Crystals that contain tin: selection of a candidate by minimum direct gap

Calculations with optB88-vdW, performed in CP2K 2026.2 for one candidate at a time, are used to find which of 10 crystals that contain tin has a minimum direct gap of 1.974 eV to within 0.060 eV. The geometries were taken from an earlier relaxation with r2SCAN. For all candidates, the mean atomic mass is available in advance, as shown below.

```
candidate     structure  mean atomic mass (u)
HfSn3O8            Cmmm                  55.2
ZrTiSnPbO6         Imm2                  56.1
K2SnPbF6         P4/mmm                  51.8
Si3Ge4Sn           Pmm2                  61.7
SnPb4Te5           R-3m                 158.6
HfSn3O8           I-42m                  55.2
Cs2Sn2Br3Cl3       Pmm2                  84.9
LaSn2BiO6           R-3                  68.1
Tl2SnPbF6        P4/mmm                  84.9
HfSnO4          P-42_1m                  60.2
```

In earlier results for crystals that contain tin, the crystals with a higher mean atomic mass mostly have a smaller minimum direct gap. The search makes use of this.

For SnPb4Te5, the first candidate, the minimum direct gap comes out as 0.640 eV. Since the result is too low, the search moves to a lower mean atomic mass. The candidate Cs2Sn2Br3Cl3, whose mean atomic mass is 84.9 u, gives 1.003 eV. This is too low, so a crystal with a lower mean atomic mass is taken next. The choice is HfSn3O8 (Cmmm), with a mean atomic mass of 55.2 u, and it gives 1.955 eV. This result matches the target within the tolerance, so the crystal is the one being looked for. The search required three runs.